**Crystals of space group P4/mmm that contain palladium screened for shear modulus**

We look for a shear modulus of 88.7 GPa, within 3.0 GPa, among 12 crystals of space group P4/mmm that contain palladium. Each candidate gets its own MACE-MPA-0 calculation in MACE.

Earlier calculations give the volume per atom for each candidate. The values are listed below.

| candidate | volume per atom (Å³) |
|---|---|
| MnNi6Pd5 | 13.089 |
| TiCo2PdSi8 | 14.493 |
| NiPdSn4 | 22.472 |
| NaGa6Pd | 19.898 |
| MnNi6Pd | 11.777 |
| Fe9CoPd2 | 12.571 |
| Mg2ZnPd | 16.742 |
| MgGa6Pd | 18.963 |
| Co7Pd6Pt | 13.431 |
| PdPt | 15.438 |
| CuPdIr4 | 16.913 |
| Fe6Pd5Pt | 14.041 |

Earlier work on crystals of space group P4/mmm that contain palladium links volume per atom to shear modulus. A larger volume per atom mostly comes with a lower shear modulus. The choice of candidates follows this. First comes CuPdIr4. The calculated shear modulus is 57.6 GPa. Below target. We move to a smaller volume per atom and calculate Co7Pd6Pt, at 13.431 Å³. This gives 91.2 GPa. This is within the tolerance. The search is complete.